This search goes through 12 crystals that contain phosphorus, calculating the mean nearest-neighbour distance of each in turn with PBE in CP2K, until one reaches 1.9393 Å within 0.0100 Å.

Each candidate's mean atomic mass is known in advance and listed below.

```
candidate    structure  mean atomic mass (u)
Ga2In2SbP3          Cm                    73
Ga2In2Sb3P         R3m                    96
Al3Ga2As3P2         Cm                    51
CaNiPI             R3m                    64
Ge3P4           P6_3/m                    49
CdGeP2           I-42d                    62
GaIn3As2P2        Amm2                    78
In5As2P3           R3m                    82
AlSbP2           P-4m2                    53
La4P2O3          P-6m2                    74
B4Sb2PN            R3m                    41
Ta4AsP3             Cm                   111
```

Guiding the choice is a trend from earlier results for crystals that contain phosphorus: those with a higher mean atomic mass mostly have a larger mean nearest-neighbour distance. The first candidate is CaNiPI, and its mean nearest-neighbour distance comes out as 2.6487 Å. That is too high, so a crystal with a lower mean atomic mass is next: B4Sb2PN, whose mean atomic mass is 41 u. It gives 1.9404 Å. This crystal is the one sought, matching 1.9393 Å. The search ends after two runs.